The task is to find, among 9 crystals of space group R-3m, one whose maximum zone-centre phonon frequency without LO shift equals 206 cm⁻¹ within 50 cm⁻¹. Calculations with PBEsol+D3(BJ) in SIESTA 5.4.2 are done one candidate at a time.

The table below gives the volume per atom of each candidate, taken from earlier calculations.

```json
[
  {"candidate": "Mg2SeS", "volume per atom (Å³)": 18.4},
  {"candidate": "BaCdC2O6", "volume per atom (Å³)": 13.3},
  {"candidate": "Sb2Te3", "volume per atom (Å³)": 30.6},
  {"candidate": "BaZnC2O6", "volume per atom (Å³)": 11.9},
  {"candidate": "LaAgF4", "volume per atom (Å³)": 15.6},
  {"candidate": "MgI2", "volume per atom (Å³)": 31.8},
  {"candidate": "Bi2Te2S", "volume per atom (Å³)": 29.4},
  {"candidate": "BaCaC2O6", "volume per atom (Å³)": 13.6},
  {"candidate": "RbLaF4", "volume per atom (Å³)": 18.2}
]
```

Earlier results for crystals of space group R-3m show a pattern. Those with a larger volume per atom mostly have a lower maximum zone-centre phonon frequency without LO shift. This guides the choice of candidates.

1. First, RbLaF4 is calculated. Its maximum zone-centre phonon frequency without LO shift is 432 cm⁻¹.
2. Too high. We move to a larger volume per atom and select Mg2SeS, with 18.4 Å³. There the value is 364 cm⁻¹.
3. This is too high. The next candidate should have a larger volume per atom. We take Bi2Te2S, with a volume per atom of 29.4 Å³. It gives 199 cm⁻¹.

The search is complete after three runs. This is the crystal sought.